Setting the strain normal to the plane of HfTe5 (Cmcm) through the biaxial strain in the (010) plane

Take HfTe5 (Cmcm). We change its biaxial strain in the (010) plane until the strain normal to the plane is -0.3 %, within 0.1 %. The calculations are PBE+D3(BJ), done in GPAW. Nothing between the listed points is computed. The available settings are -2, -1, +1 and +2 %.

First try: +2 %. That gives -0.6 %.

The value came out too low. What we know is that a crystal that is stretched in a plane usually gets thinner across it. So -1 % is the sensible next step. It gives 0.3 %.

From a straight line through the last two runs, the target sits at roughly +1.0 %. Running at +1 %, the closest option, gives -0.3 %.

That is close enough to the target. The search took three runs.

Every run described above is in the next table. The rows follow the order of the runs.

| strain (%) | normal strain (%) |
|---|---|
| 2 | -0.6 |
| -1 | 0.3 |
| 1 | -0.3 |